**Mean nearest-neighbour distance of Al2Ga2Sb3As (R3m) as a function of strain along [0001] under uniaxial stress, and where it meets the target**

We want to know at which strain along [0001] under uniaxial stress the mean nearest-neighbour distance of Al2Ga2Sb3As (R3m) comes to 2.609 Å, give or take 0.001 Å. The calculations were done with PET-OMat-S in UPET 0.3.1. Keep in mind that we can run it at -2.25, -1.5, -0.75 and 0 %, and at no other setting.

I started at 0 %, which gave 2.612 Å. Up to now the value is too high. It is known that stretching a crystal usually moves its atoms apart. Following that, the search moves on to -0.75 %, where the result is 2.608 Å. This result is close enough to 2.609 Å, so no further runs are needed. The search took two runs in total.